Target: a density of 4.440 g/cm³ for Si3SnC4 (P3m1), within 0.009 g/cm³. The biaxial strain in the (0001) plane is varied, and each run is calculated with LDA in GPAW 26.7.0. Runs can be made at 0, +0.75, +1.5 and +2.25 % and at no other settings.

A first run at 0 % gives 4.552 g/cm³. The current value is too high, and stretching a crystal usually lowers its density. The search therefore moves to +1.5 %, which yields 4.436 g/cm³.

The result is within tolerance, which ends the search after two runs. An interpolation between runs gives about +1.448 % for exactly 4.440 g/cm³.